This search covers 10 crystals that contain bismuth. The target band gap is 1.730 eV, within 0.090 eV. Candidates are calculated one after the other with GLLB-SC in GPAW. The structures used here come from a relaxation with PBEsol. That step came first. Known mean atomic mass of the candidates:

\begin{tabular}{lrr}
\hline
candidate & structure & mean atomic mass (u) \\
\hline
ScBiO3 & P6\_3/mmc & 60.39 \\
NaBiS2 & I4\_1/amd & 74.02 \\
TlBiI4 & Cmmm & 153.49 \\
Ba3Na3BiP2 & P-6 & 83.54 \\
BiSbO4 & P2\_1/c & 65.79 \\
GaInBi2S6 & P-6m2 & 79.49 \\
KBiS2 & R-3m & 78.05 \\
Zn3Bi2S2Cl8 & C2/m & 64.12 \\
BaMg2Bi2 & P-3m1 & 120.78 \\
AlBiO4 & I-4 & 49.99 \\
\hline
\end{tabular}

The choice uses a trend seen before in crystals that contain bismuth. Crystals of this kind with a higher mean atomic mass mostly have a smaller band gap.

Start with BiSbO4. The run gives 2.919 eV. The result is too high. Next is a crystal with a higher mean atomic mass: Ba3Na3BiP2, with 83.54 u. It gives 1.629 eV. A straight line through the last two results puts the target at a mean atomic mass of about 82.15 u. Of the candidates left, GaInBi2S6 comes nearest with 79.49 u, and it gives 1.033 eV. GaInBi2S6 moved the value away from the target, against the rule of thumb. The mean atomic mass alone does not decide the result. The search continues. We need to go up, so we try NaBiS2, whose mean atomic mass of 74.02 u is lower. The calculation gives 1.647 eV. It meets the target of 1.730 eV within the tolerance. The search stops after four runs.